### Tuning the mean nearest-neighbour distance of CdS (zinc blende) by biaxial strain in the (001) plane

We want the biaxial strain in the (001) plane at which CdS (zinc blende) has a mean nearest-neighbour distance of 2.534 Å, with a tolerance of 0.001 Å. Each run is a WC calculation in Quantum ESPRESSO 7.5. The available settings are -1.2, 0, +1.2 and +2.4 %. Values between them cannot be run.

Run 1 is at +1.2 % and gives 2.529 Å. The next run uses +2.4 % and gives 2.534 Å. This choice follows from two facts: the value so far is too low, and stretching a crystal usually moves its atoms apart. This is within the tolerance, so the search ends.